Here we search for the pressure that brings the lattice parameter a of Rh (fcc) to 3.7507 Å, to within 0.0030 Å. Each trial is a calculation with MEAM in LAMMPS. Only 0, 3, 6 and 12 GPa are available as settings for the runs, and any answer must be chosen from among them.

To get started, we calculate at 0 GPa and obtain 3.8000 Å.

With a value that is too high, we can use what physics tells us to pick the next setting. In this case pressure usually shortens the lattice parameters, which points toward 3 GPa, and that setting gives 3.7863 Å.

A straight line through the last two runs reaches the target at about 10.8 GPa. The nearest setting available is 12 GPa, and it gives 3.7492 Å.

That result is close enough to the target, 3.7507 Å, and the search ends after three runs.